**Finding the biaxial strain in the (001) plane at which NaZnSb (P4/nmm) reaches the wanted strain normal to the plane**

This report tracks a search for the biaxial strain in the (001) plane that brings the strain normal to the plane of NaZnSb (P4/nmm) to 1.4 % within 0.2 %, using PET-OMAD-S in UPET. At present, runs can be done only at -2, -1, +1 and +2 %.

At +2 %, the first run gives -1.5 %. It is known that a crystal that is stretched in a plane usually gets thinner across it. With the value too low, the next setting is -1 %, and it gives 0.8 %.

The last two runs, joined by a straight line, point to about -1.8 %. The nearest setting available is -2 %, which gives 1.5 %. The result meets the target of 1.4 % within tolerance, and the search is complete.